GeSiC2 (P-6m2): adjusting the strain along [0001] under uniaxial stress to obtain a set electronic permittivity

I wanted to know at which strain along [0001] under uniaxial stress the electronic permittivity of GeSiC2 (P-6m2) would come to 9.32, within 0.02. This was worked out with PBE+D3(BJ) calculations in the unnamed plane-wave code. For this question, the available settings were -1, -0.5, 0, +0.5 and +1 %, and each run used one of these values.

I started at 0 %, which gave 9.16. The value was below the target. Since one run could not show the direction, a second run was made at +0.5 %, which gave 9.07. A linear estimate based on the last two runs gave about -0.89 %. The run at the nearest available setting, -1 %, gave 9.33. Since this lay within the tolerance, no further runs were needed, and three runs had been made in total.